The aim is to find, among 11 crystals that contain cadmium, a crystal with a maximum zone-centre phonon frequency without LO shift of 591.93 cm⁻¹, accepted within 10.00 cm⁻¹. Each candidate is calculated separately with PBEsol, using VASP.

Previous calculations have determined the volume per atom of each candidate. These values are collected in the table below.

| candidate | volume per atom (Å³) |
|---|---|
| Zn5CdSe6 (P3m1) | 23.327 |
| Cd2SeS (P-4m2) | 26.471 |
| CaMg2CdS4 (Cm) | 24.902 |
| CdNi3C (Pm-3m) | 11.071 |
| Zn2Cd4Se3S3 (P3m1) | 24.535 |
| Li2CdGeO4 (C2/m) | 10.261 |
| CdCuS2 (P3m1) | 20.482 |
| MgCdS2 (R-3m) | 18.625 |
| MnCdSe2 (P3m1) | 26.364 |
| Mg2CdBi2 (P-3m1) | 28.185 |
| CdCu2SiSe4 (I-42m) | 22.003 |

Earlier results for crystals that contain cadmium show that those with a larger volume per atom mostly have a lower maximum zone-centre phonon frequency without LO shift. The next candidate is chosen with this in mind. The first calculation is for MnCdSe2. Its maximum zone-centre phonon frequency without LO shift comes out as 212.72 cm⁻¹. The result is below the target. The search therefore moves to a crystal with a smaller volume per atom, Li2CdGeO4 (10.261 Å³), which gives 584.94 cm⁻¹. This value matches 591.93 cm⁻¹ within the tolerance, so this crystal is the one that was looked for.